We look for the pressure at which Ba2TiSnO6 (Pmm2) has an effective electron mass of 0.359 mₑ, within 0.001 mₑ, and run PBE calculations in VASP 6.6.1 to find it. The workflow accepts only 0, 3, 6 and 12 GPa as settings, so the answer has to come from this list.

At 0 GPa, the first calculation yields 0.355 mₑ.
We begin at the edge of the range and get a value that is too low. This leaves one direction open, so we continue with 6 GPa and obtain 0.359 mₑ.
With this result inside the tolerance, the search is complete.